We looked for the biaxial strain in the (001) plane at which Sc3InN4 (C2/m) has a volume per atom of 11.606 Å³, to within 0.010 Å³, using SevenNet-0 in SevenNet 0.13.0. Runs were only possible at -1.5, -1, -0.5 and 0 %.

The search began at 0 %. The result was 11.824 Å³. Because stretching a crystal usually gives it more volume and the last result was too high, the next setting followed directly: -1 %. Its run gave 11.674 Å³. A linear estimate from the last two runs gave about -1.45 %. At -1.5 %, the nearest available setting, the result was 11.599 Å³. It lay within the tolerance, and the search stopped there.